## Screening crystals that contain palladium for a specified mean nearest-neighbour distance

Aim: to find which of 12 crystals that contain palladium has a mean nearest-neighbour distance of 2.6850 Å, within 0.0070 Å. The mean nearest-neighbour distance is calculated with HSE06 in the unnamed code, one candidate at a time. The mean atomic mass of each candidate is already known and is listed below.

```
candidate    structure  mean atomic mass (u)
TaPd            P4/nmm                 143.7
CuAuPd4Sn2        Pmmm                 115.5
PdRu           WC type                 103.7
PdRu             P-6m2                 103.7
Pd3Pt       Cu3Au type                 128.6
PdTe         NiAs type                 117.0
NiPdGe2         P2_1/m                  77.6
PdSn2         fluorite                 114.6
InPd5            P-62m                 107.8
PdRu             P-3m1                 103.7
AlCuPd2         I4/mmm                  75.8
FePd3           P4/mmm                  93.8
```

The choice is guided by earlier results for crystals that contain palladium: in most of them, a higher mean atomic mass is accompanied by a larger mean nearest-neighbour distance. Candidate 1: Pd3Pt. Result: 2.7628 Å. Too high. Moving to a lower mean atomic mass, the search takes CuAuPd4Sn2, whose mean atomic mass is 115.5 u, and obtains 2.7849 Å. CuAuPd4Sn2 does not follow the working rule: its result lies further from the target. The mean atomic mass cannot be the whole story, so the search proceeds. Since the value lies above the target, PdRu (WC type) is chosen for its lower mean atomic mass of 103.7 u. Its result is 2.6884 Å. This crystal is therefore the one sought, and no further candidates are examined.